Tuning the Poisson's ratio of Nb3W3C5 (Cm) by share of Nb replaced by Ta

Goal: find the share of Nb replaced by Ta that brings the Poisson's ratio of Nb3W3C5 (Cm) to 0.2827 within 0.0020, using PET-MAD-S 1.6 calculations in UPET. My runs are limited to 0, 33.3, 66.7 and 100 %.

My first setting was 66.7 %, which gives 0.2930.

The value is above the target. With only one point I cannot tell which way to move, so I ran a second calculation at 33.3 %, which gives 0.2840.

This is close enough to the target of 0.2827, and the search ends after two runs.